**A search over films with (100) faces for a given ionisation energy**

Which of the 13 films with (100) faces reaches an ionisation energy of 5.5 eV, within 0.2 eV? The candidates are calculated in turn with r2SCAN, using VASP. The crystal structures had been relaxed with PBEsol before these calculations.

The following table gives the band gap of the candidates, as obtained in earlier calculations.

| candidate | crystal structure | film | band gap (eV) |
|---|---|---|---|
| Rb2CdCl4(100) | I4/mmm | 7.8 Å | 3.835 |
| VBS4(100) | I-4 | 5.0 Å | 0.776 |
| BaPbH2Cl2(100) | – | 9 Å, Pb at the surface | 2.569 |
| YAgTe2(100) | P-42_1m | 13.8 Å | 1.131 |
| Si3Sn(100) | Pmma | 7.9 Å, H-capped | 1.151 |
| Sc3AlN4(100) | I4/mmm | 6.6 Å | 0.993 |
| GeO2(100) | P4_12_12 | 9.9 Å | 3.859 |
| MgCd2Se3(100) | I-4m2 | 10.7 Å | 2.111 |
| Ag2GeS3(100) | Cmc2_1 | 11.7 Å | 1.440 |
| K3AuGe4(100) | Pmmn | 16.4 Å | 0.371 |
| Zn3CdHgSe5(100) | Imm2 | 4.1 Å | 2.062 |
| SiGeSn(100) | Ima2 | 6.2 Å, H-capped | 1.430 |
| ZrTiO4(100) | Pmn2_1 | 7.8 Å | 4.333 |

Since earlier results for films with (100) faces show that a larger band gap mostly comes with a higher ionisation energy, the candidates are chosen with this in mind.

1. We begin with Si3Sn(100), which gives 4.8 eV.
2. The value is below the target, which points to a larger band gap. Accordingly, Zn3CdHgSe5(100) (band gap 2.062 eV) is calculated and gives 5.7 eV.

This crystal is therefore the one that was sought, and the search ends here.